The density of Al2Pt (antifluorite) as a function of biaxial strain in the (110) plane

The task is to find the biaxial strain in the (110) plane at which Al2Pt (antifluorite) has a density of 7.759 g/cm³, to within 0.006 g/cm³. The calculations use PBE in VASP. The calculations can be set up for the following settings and no others: 0, +0.8, +1.6 and +2.4 %.

A first run at 0 % returns 7.874 g/cm³. The value so far is too high. Since stretching a crystal usually lowers its density, the next run uses +0.8 %. It gives 7.817 g/cm³. Fitting a straight line to the last two results puts the target near +1.61 %. The run at +1.6 %, the nearest setting, gives 7.781 g/cm³. The linear estimate from the last two runs is about +2.09 %. We use the closest setting, +2.4 %, and get 7.762 g/cm³. This falls within the tolerance. The search is complete after four runs.